The question was which of these 8 crystals of space group I4/mmm that contain antimony has a shear modulus of 16 GPa, give or take 1 GPa. I ran the candidates one by one with PBEsol in VASP.

These are the mean nearest-neighbour distances from earlier calculations, one per candidate.

```
candidate  mean nearest-neighbour distance (Å)
Mg2Sb                                   2.9438
K2SrSb2O7                               2.1379
Ca4Sb2O                                 2.6584
Ca2Sb                                   3.1734
Cs5Sr2Sb3                               3.6776
Ba2Sb                                   3.5191
Na3Sb                                   3.2195
Ba4Sb2O                                 3.0003
```

The choice follows a trend seen for crystals of space group I4/mmm that contain antimony: where the mean nearest-neighbour distance is larger, the shear modulus is mostly lower.

The first run was for K2SrSb2O7. It gave a shear modulus of 55 GPa. That is too high, so I picked a crystal with a larger mean nearest-neighbour distance: Ba2Sb, at 3.5191 Å. It gave 16 GPa. That matches 16 GPa within the tolerance. This is the one. It took two runs.